**Selecting from films that contain molybdenum a crystal of given density of states near the Fermi level**

The task is to find one of 15 films that contain molybdenum whose density of states near the Fermi level is 0.616 states/eV per atom, within 0.020 states/eV per atom. The density of states near the Fermi level is obtained from calculations with PBEsol in Quantum ESPRESSO 7.5, made for a single candidate at a time. As a starting point, the following table lists the mean nearest-neighbour distance for each candidate, as known from earlier calculations.

| candidate | crystal structure | film | mean nearest-neighbour distance (Å) |
|---|---|---|---|
| WMoN2(11-20) | P3m1 | 8.7 Å | 1.9789 |
| TaWMo(010) | Fmm2 | 4.5 Å | 2.5989 |
| MoSiGe(110) | I4mm | 4.6 Å | 2.5114 |
| ZrHfMo2C4(010) | C2/m | 6.3 Å | 2.0822 |
| TiMoC2(10-10) | R-3m | 5.3 Å | 1.9790 |
| MoN(10-10) | NiAs type | 10.0 Å | 2.1104 |
| WMoC(100) | Pca2_1 | 12.1 Å | 2.0726 |
| Mo2SiC(100) | Pmn2_1 | 8.9 Å | 2.1175 |
| NbW2Mo2(010) | Fmm2 | 4.5 Å | 2.5582 |
| ZrMoN2(11-20) | P-6m2 | 7.4 Å | 2.0984 |
| Ta3Mo3As2N4(10-10) | – | 7 Å, As at the surface | 2.2104 |
| Ta2W2Mo(010) | Cm | 9.0 Å | 2.6810 |
| WMo2(001) | Fmmm | 13.3 Å | 2.6673 |
| W3Mo2(001) | C2/m | 5.0 Å | 2.5835 |
| W11Mo2(001) | – | 8 Å, Mo at the surface | 2.5083 |

Among films that contain molybdenum, a larger mean nearest-neighbour distance has mostly gone together with a higher density of states near the Fermi level in earlier results. The search makes use of this tendency.

1. A first calculation, for WMoC(100), gives 0.593 states/eV per atom.
2. The value is below the target, and the next candidate is therefore Mo2SiC(100), whose mean nearest-neighbour distance of 2.1175 Å is larger. Its result is 0.757 states/eV per atom.
3. Joining the last two results by a straight line suggests a mean nearest-neighbour distance of about 2.0789 Å for the target. Among the crystals not yet calculated, ZrHfMo2C4(010), with 2.0822 Å, lies nearest, and its result is 0.530 states/eV per atom.
4. As the last result is too low, we move to MoN(10-10), whose mean nearest-neighbour distance is larger at 2.1104 Å, and obtain 0.754 states/eV per atom.
5. Being too high, this points towards a smaller mean nearest-neighbour distance. The candidate ZrMoN2(11-20), with a mean nearest-neighbour distance of 2.0984 Å, gives 0.607 states/eV per atom.

That agrees with 0.616 states/eV per atom within the tolerance, so this crystal is the one we were looking for.